The band gap of crystals of four elements: picking a crystal that meets a target

We are looking for a band gap of 4.671 eV, within 0.100 eV, among 12 crystals of four elements. The band gap is calculated for one crystal at a time, with mBJ in VASP. A relaxation with PBEsol provided the crystal structures for these calculations. For every candidate the mean atomic mass is already known. Here it is:

| candidate | structure | mean atomic mass (u) |
|---|---|---|
| SiGe2SnO8 | Pm | 35 |
| BaSrTi2O6 | Imm2 | 42 |
| Mg2ZnCdO4 | P4/mmm | 36 |
| GaIn3Sb2As2 | Fmm2 | 101 |
| Cd4TeSeS2 | P3m1 | 90 |
| MgAlInO4 | R3m | 33 |
| Mg2SiSnAs4 | I-4 | 62 |
| Si2GeSnO8 | P-1 | 31 |
| SiGe3As4O2 | P1 | 58 |
| CaMgZn4As4 | P2/m | 63 |
| Al5GaSb4P2 | Cm | 63 |
| MgZn3Hg2S6 | Cm | 68 |

Earlier results for crystals of four elements show that those with a higher mean atomic mass mostly have a smaller band gap. We use this to guide the choice.

The first candidate is MgZn3Hg2S6. Its band gap comes out as 2.147 eV.

Since the result is too low, MgAlInO4 comes next. Its mean atomic mass of 33 u is lower. The calculation gives 4.608 eV.

The result is close enough, so the search can stop here with this crystal.